Among 11 crystals of space group Pm-3n, we look for one whose quasiparticle mass enhancement comes to 1.193, with a tolerance of 0.050. We compute the quasiparticle mass enhancement candidate by candidate, using PBEsol+DMFT in w2dynamics 1.1.5 on the bands of Quantum ESPRESSO 7.5. We first relax all structures with r2SCAN and then carry out the calculations on them. The DMFT results are for the paramagnetic state at 600 K.

The table below lists the maximum instantaneous d-shell moment for each candidate, taken from earlier calculations.

| candidate | max. instantaneous moment of a d shell (μB) |
|---|---|
| Nb3Al | 1.745 |
| Mn3Si | 2.239 |
| Nb3Ni | 1.744 |
| V3Al | 1.947 |
| Ta3Rh | 1.295 |
| IrMo3 | 1.768 |
| V3Sn | 1.961 |
| Nb3Sn | 1.746 |
| AlMo3 | 1.755 |
| RhMo3 | 1.780 |
| Fe3As | 2.367 |

For crystals of space group Pm-3n, earlier results link a larger maximum instantaneous d-shell moment to a larger quasiparticle mass enhancement in most cases, and this guides the choice.

We begin the search with AlMo3. Its quasiparticle mass enhancement comes out as 1.103. With the result below the target, we turn to a larger maximum instantaneous d-shell moment. The candidate RhMo3 has a maximum instantaneous d-shell moment of 1.780 μB and gives 1.171. This matches 1.193 within the tolerance, so the search ends here after two runs.